Setting the mean nearest-neighbour distance of Ba2TiSnO6 (P4/mmm) by adjustment of biaxial strain in the (001) plane

At which biaxial strain in the (001) plane does the mean nearest-neighbour distance of Ba2TiSnO6 (P4/mmm) come to 2.176 Å, within 0.002 Å? Calculations with PET-OMAD-S, performed in UPET 0.3.1, are used to answer this. Calculations are available only at the following settings: -1.6, -0.8, 0, +0.8 and +1.6 %.

An initial run is made at 0 % and gives 2.164 Å. With the result too low, the next setting is chosen on the side indicated by physics: stretching a crystal usually moves its atoms apart. The run at +0.8 % returns 2.171 Å. From a straight line through the previous two points, the target should be reached at roughly +1.37 %. The next run, at +1.6 %, gives 2.177 Å. This is within the tolerance of the target, and the search ends.